Selecting a crystal by volume per atom from among crystals of space group P4/nmm that contain tellurium

This workflow searches 13 crystals of space group P4/nmm that contain tellurium for a volume per atom of 25.7 Å³, accepting results within 0.4 Å³. Each candidate is calculated in turn with PBE in VASP 6.6.1. The mean atomic mass of each candidate is already known and is listed below.

<table>
<tr><th>candidate</th><th>mean atomic mass (u)</th></tr>
<tr><td>Mg2TeSe</td><td>63.80</td></tr>
<tr><td>ZrSnTe</td><td>112.51</td></tr>
<tr><td>PrSbTe</td><td>130.09</td></tr>
<tr><td>LaCuTeO</td><td>86.51</td></tr>
<tr><td>NaAuTe</td><td>115.85</td></tr>
<tr><td>Bi2Te2O</td><td>137.83</td></tr>
<tr><td>LaSbTe</td><td>129.42</td></tr>
<tr><td>GaAuTe2</td><td>130.47</td></tr>
<tr><td>Cd2TeSe</td><td>107.85</td></tr>
<tr><td>NaAgTe</td><td>86.15</td></tr>
<tr><td>CuBiTeO</td><td>104.03</td></tr>
<tr><td>HfSiTe</td><td>111.39</td></tr>
<tr><td>NaCuTe</td><td>71.38</td></tr>
</table>

Among crystals of space group P4/nmm that contain tellurium, a higher mean atomic mass has mostly gone with a larger volume per atom in earlier results. The search uses this to decide which candidate to try. First, PrSbTe is calculated, giving 30.1 Å³. The result lies above the target. We therefore move to a lower mean atomic mass and try CuBiTeO (104.03 u), which gives 20.1 Å³. A linear estimate from the last two results suggests a mean atomic mass of roughly 118.62 u. The nearest remaining candidate is NaAuTe, at 115.85 u, which yields 25.9 Å³. This crystal meets the target of 25.7 Å³, which concludes the search after three runs.